This memo tracks a search: for SrTiO3 (cubic perovskite), what pressure brings the change in volume per atom to -3.749 % within 0.200 %? Each run uses r2SCAN in VASP 6.6.1. For this study, runs are limited to 4, 8, 12 and 16 GPa, with nothing in between.

The first run, at 4 GPa, gives -1.988 %. Too high at the very first setting, which was already at the edge of the range. So the search can only continue on one side, and 8 GPa is the next stop. It returns -3.785 %. Good enough: it is inside the tolerance band around -3.749 %, so no further runs are needed.